At what biaxial strain in the (001) plane does InAgW2O8 (P2/c) reach a band gap of 4.44 eV, to within 0.01 eV? Calculations with PBE0@PBE in GPAW 26.7.0 answer this. The crystal structures were relaxed beforehand with r2SCAN. The runs are restricted to -2.4, -1.6, -0.8 and 0 %. No other settings can be used.

The first run, at 0 %, gives 4.66 eV. The first setting tried sits at the edge of the range, and the result was too high. Only settings on one side are left to try. −1.6 % comes next and yields 4.52 eV. From a straight line through the last two runs, the target should lie near −2.51 %. A run at −2.4 %, the nearest setting on offer, gives 4.44 eV. That is within the tolerance, and the search is complete.